This section finds the biaxial strain in the (0001) plane giving ZrIN (R-3m) a volume per atom of 20.420 Å³, within 0.020 Å³, using MACE-MPA-0+D3(BJ) calculations in MACE 0.3.16. No runs are provided outside the set -1.5, -1, -0.5 and 0 %.

At 0 %, the first calculation yields 20.844 Å³. Value so far: too high. Physically, stretching a crystal usually gives it more volume. The search therefore moves to -1 %, with the result 20.561 Å³.

From the last two points, a straight line predicts the target at about -1.50 %. Running at -1.5 %, the nearest available value, gives 20.420 Å³. The result matches 20.420 Å³ within the tolerance. The search ends after three runs.